Which of 12 crystals of space group F-43m that contain molybdenum has an elastic constant C12 of 204 GPa, within 4 GPa? The elastic constant C12 is calculated for one candidate at a time with PBEsol in the unnamed code.

The candidates and their formation energy, as found in earlier calculations, are as follows.

| candidate | formation energy (eV/atom) |
|---|---|
| TiTaIrMo | -0.583 |
| TaW2Mo | -0.114 |
| NbVMo2 | -0.080 |
| NbRuMo2 | -0.022 |
| TaRhWMo | -0.038 |
| TaWMo2 | -0.096 |
| ZrTiIrMo | -0.536 |
| TiNiWMo | -0.059 |
| TiNbMo2 | -0.077 |
| TiNbRuMo | -0.352 |
| TiVIrMo | -0.536 |
| NbNiWMo | 0.108 |

Among crystals of space group F-43m that contain molybdenum, a higher formation energy has mostly gone with a higher elastic constant C12 in earlier results, and the search uses this as a guide.

1. The calculation for TaW2Mo, the first candidate, gives 182 GPa.
2. The value falls short of the target. Next is NbRuMo2, which has a higher formation energy (-0.022 eV/atom), and it gives 194 GPa.
3. A straight line through the last two results puts the target at a formation energy of about 0.055 eV/atom. Among the crystals left, NbNiWMo comes nearest, at 0.108 eV/atom, and gives 235 GPa.

The search ended without a match. Judging by the results so far and the rule that guided the search, the wanted crystal should have a formation energy between -0.022 eV/atom and 0.108 eV/atom, but none of the untried candidates falls in that range. The closest result was that of NbRuMo2, at 194 GPa.